Searching crystals that contain nickel for a target density of states near the Fermi level

Using revPBE in GPAW 26.7.0, we calculate the density of states near the Fermi level of 15 crystals that contain nickel one by one until one reaches 0.60 states/eV per atom, within 0.04 states/eV per atom. Before these calculations, the structures had been relaxed with another method, PBEsol. For all candidates the mean atomic mass is known beforehand. The table below gives it.

```
candidate    structure  mean atomic mass (u)
Li4NiPdAs4        C2/m                  49.3
Ni2SiGe         Pmn2_1                  54.5
ZrNiSi2         Pmn2_1                  51.5
Fe3Co2Ni          Cmmm                  57.3
Ni2Cu3Ag            Pm                  69.3
Zr3NiSi4            Pm                  55.6
NiCu2Ir2Ru3       C222                 109.2
AlNiRu2        Heusler                  72.0
TiNi3Si3Ge          Pm                  47.6
Fe3NiPt           P4mm                  84.3
TaNi3Si3Ge          Pm                  64.2
MnNiAsBr          P3m1                  67.1
Co2NiMo2Si4       P3m1                  53.4
NiPtRuSi6         Imm2                  58.2
CdNi2Si       P6_3/mmc                  64.5
```

To choose among the candidates, we use what earlier results for crystals that contain nickel show: a higher mean atomic mass mostly comes with a higher density of states near the Fermi level. The first calculation, for MnNiAsBr, gives a density of states near the Fermi level of 0.49 states/eV per atom. The result falls short, and the next choice is AlNiRu2, whose mean atomic mass of 72.0 u is higher. It yields 1.13 states/eV per atom. The last two points, on a straight line, reach the target at a mean atomic mass near 67.9 u. The nearest candidate still untried is Ni2Cu3Ag (69.3 u), which gives 0.62 states/eV per atom. That is within the tolerance of the target, and this crystal is the one we wanted.